Finding the share of Hf replaced by Zr that gives HfO2 (P2_1/c) the wanted electronic permittivity

The question here is which share of Hf replaced by Zr gives HfO2 (P2_1/c) an electronic permittivity of 4.626, within 0.020, and we settled it with r2SCAN+D3(BJ) calculations in the unnamed code. The crystal structures had been relaxed beforehand with r2SCAN. The available runs are restricted to 0, 25, 50, 75 and 100 %, and intermediate settings were not computed.

At 50 %, the starting point, the result is 4.698. The value is above the target, but a single run gives no direction, so we tried 75 % next and obtained 4.777. A straight line through the last two runs reaches the target at about 27 %. The nearest available setting is 25 %, which gives 4.620. The result falls within the tolerance, so no further runs are needed. In total the search took three runs.